The question was which of 11 films that contain indium had a surface energy of 0.80 J/m², within 0.05 J/m². We calculated the surface energy one candidate at a time, with PET-MAD-S 1.6+D3(BJ) in UPET.

Earlier calculations had already given us the mean nearest-neighbour distance of all the candidates. They are listed here.

<table>
<tr><th>candidate</th><th>crystal structure</th><th>film</th><th>mean nearest-neighbour distance (Å)</th></tr>
<tr><td>Ga2InAs3(100)</td><td>Imm2</td><td>8.1 Å</td><td>2.4649</td></tr>
<tr><td>In3SbAsP(11-20)</td><td>P3m1</td><td>8.9 Å</td><td>2.6072</td></tr>
<tr><td>In5As2P3(11-20)</td><td>R3m</td><td>4.2 Å</td><td>2.5240</td></tr>
<tr><td>In2CS(11-20)</td><td>P3m1</td><td>3.8 Å</td><td>2.1912</td></tr>
<tr><td>InN(11-20)</td><td>wurtzite</td><td>5.3 Å</td><td>2.0848</td></tr>
<tr><td>AlIn2Sb2As(11-20)</td><td>P3m1</td><td>6.7 Å</td><td>2.6385</td></tr>
<tr><td>ScInN2(100)</td><td>C2/m</td><td>9.7 Å</td><td>2.1817</td></tr>
<tr><td>Al2InBP4(11-20)</td><td>P3m1</td><td>9.4 Å</td><td>2.2099</td></tr>
<tr><td>GaInP2(11-20)</td><td>P3m1</td><td>8.0 Å</td><td>2.3775</td></tr>
<tr><td>AlIn2BN4(100)</td><td>I-4</td><td>4.6 Å</td><td>1.7471</td></tr>
<tr><td>SrIn2P2(11-20)</td><td>P6_3/mmc</td><td>6.2 Å</td><td>2.6032</td></tr>
</table>

Earlier work on films that contain indium had shown that a larger mean nearest-neighbour distance mostly meant a lower surface energy, so we chose accordingly.

We started with InN(11-20), which gave 1.71 J/m². The value was too high. Next came Ga2InAs3(100), a crystal with a larger mean nearest-neighbour distance (2.4649 Å), and it gave 0.74 J/m². Going by a straight line through the two latest results, we wanted a mean nearest-neighbour distance near 2.4414 Å. That pointed to GaInP2(11-20), with 2.3775 Å, which gave 0.78 J/m². So this was the crystal we had been looking for.